The target is a band gap of 2.0 eV for Mg2SnO4 (Pbam), with a tolerance of 0.1 eV. The setting varied is share of Mg replaced by Zn, and each point is calculated with PBE in VASP 6.6.1. Only 0, 25, 50, 75 and 100 % can be used as settings for the runs.

We start at 100 % and obtain 1.1 eV.

Since the first run, at the extreme setting, came out too low, the search can only move in one direction. 75 % comes next and gives 1.3 eV.

The direction is right, so the search continues further, to 25 %, and obtains 2.3 eV.

A straight line through the last two runs reaches the target at about 40 %. The nearest available setting is 50 %, which gives 1.6 eV.

Neither 25 % nor 50 % gives a result within the tolerance, although the target of 2.0 eV lies between them and no setting exists in between. The best is 25 %, with 2.3 eV. A straight line through both results meets the target at roughly 36 %.